### Selection of crystals with the zinc-blende structure by maximum zone-centre phonon frequency without LO shift

Among 8 crystals with the zinc-blende structure, one with a maximum zone-centre phonon frequency without LO shift of 165.78 cm⁻¹, within 7.00 cm⁻¹, was sought. Each candidate was calculated in turn with PW91 in SIESTA.

Before the search, the mean nearest-neighbour distance of each candidate was already known from earlier calculations:

```
candidate  mean nearest-neighbour distance (Å)
GaAs                                      2.50
InSb                                      2.88
CdS                                       2.55
InP                                       2.59
InN                                       2.20
CdSe                                      2.67
InAs                                      2.69
AlAs                                      2.49
```

For crystals with the zinc-blende structure, earlier results indicated that the maximum zone-centre phonon frequency without LO shift is mostly lower where the mean nearest-neighbour distance is larger. This was used to pick candidates. The first candidate was CdS, with a maximum zone-centre phonon frequency without LO shift of 234.50 cm⁻¹. The result was above the target, and the next candidate was chosen with a larger mean nearest-neighbour distance. This was InAs (2.69 Å), which gave 204.21 cm⁻¹. A linear estimate from the last two results placed the target near a mean nearest-neighbour distance of 2.87 Å. The closest remaining candidate was InSb, at 2.88 Å, which gave 169.99 cm⁻¹. This crystal met the target of 165.78 cm⁻¹ and was therefore the one sought.